### Tuning the refractive index of Si5SnN8 (Pm) by share of Si replaced by Ge

The target is a refractive index of 2.32 for Si5SnN8 (Pm), with a tolerance of 0.01. The setting varied is share of Si replaced by Ge, and each point is calculated with PBEsol in the unnamed code. Only 0, 40, 60, 80 and 100 % can be used as settings for the runs.

Starting from 100 % gives 2.35. Too high a value from the first run, made at the outermost setting, leaves one side to search. Running 60 % next yields 2.25. By a linear estimate, the target lies at about 88 %. The next run uses 80 %, the nearest available, and gives 2.32. That matches the target of 2.32 within the tolerance, and the search stops here.